### Looking through crystals of space group Imm2 for a set value of minimum optical phonon frequency

Which of these 14 crystals of space group Imm2 comes to a minimum optical phonon frequency of 84.35 cm⁻¹ within 4.00 cm⁻¹? Candidates are taken one at a time, with r2SCAN calculations in GPAW.

Below, for each candidate, is its mean atomic mass, which is known beforehand.

| candidate | mean atomic mass (u) |
|---|---|
| GaIn2Sb2As | 103.0 |
| GaIn2Sb3 | 110.8 |
| ZnCd2Te3 | 112.2 |
| AlGa2As3 | 65.2 |
| SiGe | 50.4 |
| TaNbAs2 | 105.9 |
| SiSn | 73.4 |
| SiGe5 | 65.2 |
| B3As2P | 35.5 |
| SiGe2 | 57.8 |
| GaIn2As3 | 87.4 |
| AlIn2As3 | 80.2 |
| AlIn2Sb3 | 103.7 |
| Si2Ge3Sn | 65.5 |

As a guide: in earlier results for crystals of space group Imm2, a higher mean atomic mass usually came with a lower minimum optical phonon frequency. The first candidate is AlIn2As3, and its minimum optical phonon frequency comes out as 59.00 cm⁻¹. That is too low, so a crystal with a lower mean atomic mass is next: Si2Ge3Sn, whose mean atomic mass is 65.5 u. It gives 72.81 cm⁻¹. By a linear estimate the target sits at a mean atomic mass of about 53.2 u, so the next candidate is SiGe, with 50.4 u, the nearest of those left. Result: 107.69 cm⁻¹. On a straight line through the last two results, the target would lie at a mean atomic mass of roughly 60.5 u. Among the remaining candidates SiGe2 comes closest, with 57.8 u. It gives 93.34 cm⁻¹. That is too high, so a crystal with a higher mean atomic mass is next: AlGa2As3, whose mean atomic mass is 65.2 u. It gives 82.67 cm⁻¹. This crystal is the one sought, and the search ends.